**Search among crystals of space group I4/mmm that contain iridium for a set elastic constant C12**

This memo tracks a search over 9 crystals of space group I4/mmm that contain iridium. Target elastic constant C12: 107.21 GPa, within 6.00 GPa. Runs use SevenNet-l3i5 in SevenNet, one crystal at a time.

Formation energy for each candidate, known from earlier calculations:

| candidate | formation energy (eV/atom) |
|---|---|
| ZnGa2Ir2 | −0.090 |
| CeGa2Ir2 | −0.659 |
| CeAl2Ir2 | −0.812 |
| AlIr7 | −0.225 |
| Ni2IrSi6 | −0.425 |
| Ta3NbIr4 | −0.551 |
| CoIrRu2 | 0.062 |
| PtRhIr2 | 0.008 |
| Ni4Ir5 | 0.027 |

The choice follows a trend seen in earlier results. For crystals of space group I4/mmm that contain iridium, those with a higher formation energy mostly have a higher elastic constant C12.

Run 1 is AlIr7. The elastic constant C12 comes out at 310.66 GPa.

Above target. Next candidate: CeAl2Ir2, whose formation energy is lower at −0.812 eV/atom. Result: 89.97 GPa.

The value falls short. A crystal with a higher formation energy should help. Ta3NbIr4, at −0.551 eV/atom, gives 238.13 GPa.

The result is above target. We move to a lower formation energy and pick CeGa2Ir2 (−0.659 eV/atom). Result: 104.17 GPa.

This is the crystal in question, and the search is done.